The aim is to identify, among 12 crystals of space group Cm, a crystal whose band gap is 1.388 eV to within 0.100 eV. Candidates are calculated one after another with PBEsol using GPAW 26.7.0. All calculations start from structures previously relaxed with PBE.

The candidates and their known mean atomic mass are as follows.

| candidate | mean atomic mass (u) |
|---|---|
| HfSi2SnO8 | 40.1 |
| Al3Ga2As3N2 | 47.3 |
| GaIn3N4 | 58.8 |
| Al3Ga3In2N8 | 39.5 |
| CoPd2Pt | 116.7 |
| Al3Ga5N8 | 33.9 |
| Al3GaO6 | 24.7 |
| Al3InO6 | 29.2 |
| AlGa4InSb6 | 95.9 |
| Ga3InBiSb2P | 100.9 |
| Si11Sn | 35.6 |
| Sc3CoBC3 | 30.1 |

Among crystals of space group Cm, a higher mean atomic mass has mostly gone with a smaller band gap in earlier results, and the search uses this as a guide. The first candidate is Al3Ga5N8, with a band gap of 2.483 eV. The value is above the target. Next comes a crystal with a higher mean atomic mass: GaIn3N4, at 58.8 u. Its result is 0.000 eV. The straight line through the two most recent results reaches the target at a mean atomic mass of about 44.9 u. Al3Ga2As3N2, whose mean atomic mass of 47.3 u is nearest, yields 0.000 eV. Too low, so the search moves to a lower mean atomic mass. Si11Sn, with 35.6 u, gives 0.201 eV. After four runs, the search is complete and has not found the wanted crystal. The interval from 33.9 u to 35.6 u is where its mean atomic mass is expected to lie, judging by the results so far and the search rule, yet no remaining candidate falls inside it. The value closest to the aim of 1.388 eV was 2.483 eV, obtained for Al3Ga5N8.